Which of 11 sheets that contain sulfur has an electron affinity of 6.0 eV, within 0.1 eV? The electron affinity is calculated with r2SCAN in VASP 6.6.1, one candidate at a time. The geometry of each crystal was taken from a previous relaxation with PBE.

From earlier calculations we know the band gap of each candidate. These values are collected below.

| candidate | band gap (eV) |
|---|---|
| CrCo3S4Br4 | 0.217 |
| Ga3Se2S | 2.407 |
| Pt3Se4S2 | 1.701 |
| Sn2Se3S | 1.083 |
| In3Se2S | 1.884 |
| WMoSe2S2 | 1.607 |
| Y2Te2S | 0.999 |
| Sn4TeSeS2 | 0.860 |
| Al3Se2S | 2.334 |
| ZrHfTiS6 | 1.063 |
| Bi2Sb2Te3SeS2 | 0.850 |

The choice is guided by earlier results for sheets that contain sulfur, in which a larger band gap mostly comes with a smaller electron affinity. We begin with Sn4TeSeS2. Its electron affinity comes out as 3.4 eV. Since the value is too low, we choose CrCo3S4Br4, whose band gap is smaller, at 0.217 eV. Its result is 6.0 eV. Since this result lies within the tolerance, this crystal is the one sought.